Biaxial strain in the (0001) plane and the volume per atom of TaNbC (P3m1)

We search for the biaxial strain in the (0001) plane that brings the volume per atom of TaNbC (P3m1) to 14.22 Å³ within 0.03 Å³, using PET-MAD-S 1.6 in UPET. The setup permits calculations at -1.5, -0.75, 0, +0.75 and +1.5 % and at no other settings.

We start at 0 % and obtain 13.95 Å³.

The current result is too low, and stretching a crystal usually gives it more volume. The search therefore tries +1.5 % next and obtains 14.21 Å³.

That result meets the tolerance, and the search ends after two runs.